# Determination of the biaxial strain in the (110) plane at which SiC (zinc blende) attains a given minimum direct gap

Calculations with HSE06@PBE in GPAW are used to determine the biaxial strain in the (110) plane at which the minimum direct gap of SiC (zinc blende) equals 5.690 eV, within 0.020 eV. Before the values were computed, the structures were relaxed with PBE. Only a limited set of settings is available for the calculations, namely 0, +0.75, +1.5 and +2.25 %.

At 0 %, the calculation yields 5.745 eV. A result that is too high was obtained at the extreme setting used first. Hence only the settings on the remaining side need be considered. With +1.5 %, the value 5.512 eV is found. The target is bracketed by the runs at 0 % and +1.5 %. At +0.75 %, which lies in between, a value of 5.631 eV is obtained. The target 5.690 eV lies between the results for the neighbouring settings 0 % and +0.75 %, but neither result falls within the tolerance. The closest is obtained with 0 %, namely 5.745 eV. A straight line between the two results reaches the target at about +0.36 %.